A crystal with a chosen elastic constant C11 among crystals of space group Pm-3m

Among 10 crystals of space group Pm-3m, we look for one with an elastic constant C11 of 106 GPa, within 10 GPa. Each candidate is calculated in turn with MACE-MPA-0 in MACE 0.3.16.

Known from earlier work, the volume per atom of each candidate is shown below.

| candidate | volume per atom (Å³) |
|---|---|
| K3AuO | 29.3 |
| Li3TlTe3 | 31.9 |
| La3ScN | 27.6 |
| Ti3AlC | 14.3 |
| NiRu3Si8 | 14.8 |
| La3AlN | 25.9 |
| Cr3GaN | 11.2 |
| Bi | 35.1 |
| ScSi4Sn3 | 21.9 |
| Mn3AlC | 11.3 |

Previous work on crystals of space group Pm-3m shows that their volumes per atom and elastic constants C11 mostly move in opposite directions, which guides the selection. Starting with Ti3AlC, we obtain an elastic constant C11 of 281 GPa. This is too high, so a crystal with a larger volume per atom is next: La3ScN, with 27.6 Å³. It gives 79 GPa. The last two results, joined by a straight line, reach the target at a volume per atom of about 25.8 Å³. Next comes La3AlN, the closest left at 25.9 Å³, which gives 114 GPa. With a value this close to the target of 106 GPa, this crystal is the answer, found after three runs.